Which of 11 crystals of four elements has an effective hole mass of 1.501 mₑ, within 0.050 mₑ? The effective hole mass is calculated with revTPSS in VASP, one candidate at a time. All geometries come from an earlier relaxation with PBEsol. The table lists the band gap of each candidate, taken from earlier calculations.

```
candidate           band gap (eV)
Al3In2AsP4 (R3m)              1.4
ZrSnPb2O6 (P4mm)              2.4
LaYBe2O5 (Cc)                 4.6
SrTiAl2O6 (P4/mmm)            0.4
AlGa2P2N (I-4m2)              0.7
Li2ZrSiO5 (P4/nmm)            4.9
CuPb2BrO2 (R-3m)              1.7
SrSnPCl (R3m)                 1.2
Zn2Cd3Se2S3 (R3m)             1.3
Sr4Ca4GeSn3 (Pm)              0.3
HfTi2SiO8 (Pmm2)              1.8
```

Earlier results for crystals of four elements show that those with a larger band gap mostly have a larger effective hole mass. This guides the choice of candidate.

For ZrSnPb2O6, the first candidate, the effective hole mass comes out as 0.647 mₑ.

The result falls short of the target, so a crystal with a larger band gap follows. LaYBe2O5, with 4.6 eV, gives 1.504 mₑ.

A match. Search finished after two runs.